At which biaxial strain in the (0001) plane does the volume per atom of GeSn5C4 (R3m) come to 18.481 Å³, within 0.030 Å³? Calculations with rev-vdW-DF2 in VASP 6.6.1 answer the question. The data set contains runs at -1.5, -0.75, 0, +0.75 and +1.5 % only.

We start at 0 % and obtain 18.386 Å³.

The value so far is too low. Since stretching a crystal usually gives it more volume, the search moves to +0.75 %, which gives 18.487 Å³.

This lies within the tolerance, so the search stops.